At which thickness of a film with (100) faces does the electron affinity of RbLiSe (P4/nmm) come to 1.516 eV, within 0.010 eV? The search answers this with vdW-DF-C09 calculations in SIESTA. The crystal structures had been relaxed with PBEsol before these calculations. Calculations are available only at 6.8, 11.4, 16 and 20.5 Å.

Run 1 is at 16 Å and gives 1.545 eV. The value so far is above the target. The direction of change is not yet known. A second run at 11.4 Å gives 1.632 eV. This step went in the wrong direction. A run on the other side, at 20.5 Å, gives 1.510 eV. This is within the tolerance. The search ends here.